Adjusting the pressure to obtain a given minimum direct gap in BN (zinc blende)

I looked for the pressure at which the minimum direct gap of BN (zinc blende) reaches 8.718 eV, within 0.009 eV, by calculating it with PBE in CP2K. Only 0, 4, 8 and 16 GPa can be used as settings.

Starting at 16 GPa, I obtain 8.911 eV. First run: an extreme setting, and the value is too high. There is nothing further out in that direction, so the search moves the other way. 4 GPa gives 8.771 eV. Drawing a straight line through the two most recent results puts the target at roughly -0.5 GPa. The nearest setting I can use is 0 GPa. It gives 8.722 eV. This is within the tolerance of the target, so I stopped the search here.